This entry seeks, among 8 crystals that contain bismuth, one with a shear modulus of 13.3 GPa, within 0.5 GPa. The shear modulus is calculated for one candidate at a time with MACE-MPA-0 in MACE. Known values of the volume per atom from earlier calculations are collected for all candidates here.

| candidate | structure | volume per atom (Å³) |
|---|---|---|
| K4AgAuBi2 | C2/m | 36.413 |
| Cu2SnBi | P-6m2 | 20.613 |
| Cu3BiTe4 | I-42m | 29.491 |
| InBiC3N6 | R3c | 15.978 |
| Li2NbBiO6 | R-3 | 11.901 |
| Y3BiSe4 | Pm-3m | 25.511 |
| LiTbBi | half-Heusler | 24.497 |
| Sr4BiSb | Cmcm | 38.676 |

Among crystals that contain bismuth, a larger volume per atom has mostly gone with a lower shear modulus in earlier results, and the search uses this to choose.

Starting with Li2NbBiO6 gives 68.1 GPa. Since the result exceeds the target, K4AgAuBi2 follows, its volume per atom being larger at 36.413 Å³. The result is 8.4 GPa. The value is below the target. A candidate with a smaller volume per atom, Cu3BiTe4 at 29.491 Å³, gives 7.7 GPa. The result for Cu3BiTe4 moved away from the target, against the rule of thumb, so the volume per atom is not all that counts. Since the result falls short of the target, Y3BiSe4 follows, its volume per atom being smaller at 25.511 Å³. The result is 13.5 GPa. Here the crystal that was looked for is found, and no further candidates are needed.